# Search over pressure for the target density of Sr2TiNbO6 (P4/mmm)

At which pressure does the density of Sr2TiNbO6 (P4/mmm) reach 5.33 g/cm³, within 0.01 g/cm³? We answer this with MACE-MPA-0 calculations in MACE 0.3.16. Only the settings 0, 2, 4 and 8 GPa are available for runs.

At 0 GPa, the first calculation yields 5.27 g/cm³.

The current result is too low, and pressure raises the density. The next run therefore uses 2 GPa and yields 5.33 g/cm³.

With the result inside the tolerance around the target of 5.33 g/cm³, the search finishes after two runs.